GLLB-SC calculations in GPAW are used to find at which biaxial strain in the (100) plane the band gap of AlGaAsP (Pmm2) equals 2.166 eV, within 0.020 eV. Relaxation of the structures had been done with PBEsol in advance. Calculations can be carried out only at the following settings: 0, +0.75, +1.5 and +2.25 %.

Starting at +1.5 %, the result is 1.851 eV. Too low so far. With only one run the direction is unknown, so 0 % is tried next and gives 2.157 eV. This is within the tolerance of the target, and the search ends.